Using VASP with r2SCAN, several runs were made to find the biaxial strain in the (001) plane at which InCuGeSe4 (I-4) has a band gap of 1.10 eV, allowing a difference of 0.01 eV. No settings other than -2, -1, 0, +1 and +2 % can be used in the calculations.

The first run, at 0 %, gives 1.05 eV.

The result lies below the target, but with only one run it is not clear which way to move. A second run at −2 % gives 0.97 eV.

The last two results suggest, using a straight line, that the target lies at about +1.2 %. The run at +1 %, the nearest available setting, gives 1.08 eV.

A linear estimate from the last two runs gives about +1.5 %. The next run is therefore made at +2 %, the nearest available setting, and gives 1.10 eV.

This result is close enough to the target of 1.10 eV, and the search stops after four runs.